The goal here is to find the pressure at which SiSbAsO7 (P6_3) has a volume per atom of 11.55 Å³, within 0.10 Å³. We answer this with PBE, using VASP 6.6.1. You may choose only among 0, 5, 10 and 20 GPa, since no other settings can be run.

The first run, at 0 GPa, gives 14.38 Å³. To correct a value that is too high, we use the fact that pressure lowers the volume per atom. This leads to 5 GPa, and the run gives 13.37 Å³. A linear estimate from the last two runs puts the target near 14.0 GPa. The nearest setting we can use is 10 GPa. It gives 12.63 Å³. Following a straight line through the last two points, the target should lie near 17.3 GPa. So the next run is at 20 GPa, the closest setting, and gives 11.49 Å³. This is within the tolerance, so the search ends after four runs.